Aim: to find which of 14 crystals of space group P-62m that contain silicon has a shear modulus of 43.76 GPa, within 2.00 GPa. The shear modulus is calculated with SevenNet-0 in SevenNet 0.13.0, one candidate at a time. Earlier calculations give the following values of formation energy for the candidates.

| candidate | formation energy (eV/atom) |
|---|---|
| HfRhSi | −1.07 |
| ZnCuSi | 0.05 |
| ZrHfRe2Si2 | −0.77 |
| LiCuSi | −0.14 |
| CaCuSi | −0.29 |
| V10Si3Sn3 | −0.17 |
| Co3W3Si2Ge | −0.30 |
| Zr3Co3Si2Ge | −0.75 |
| Ru6Si2B | −0.35 |
| Hf3Co3Si2Ge | −0.76 |
| Ag6Si2B | 0.40 |
| Ti3Co3Si2Ge | −0.78 |
| Ni6Si2Ge | −0.45 |
| TiMoSi | −0.75 |

The choice is guided by earlier results for crystals of space group P-62m that contain silicon: in most of them, a higher formation energy is accompanied by a lower shear modulus. Candidate 1: Zr3Co3Si2Ge. Result: 54.01 GPa. Since the value lies above the target, Ni6Si2Ge is chosen for its higher formation energy of −0.45 eV/atom. Its result is 42.95 GPa. This crystal meets the target of 43.76 GPa, which concludes the search after two runs.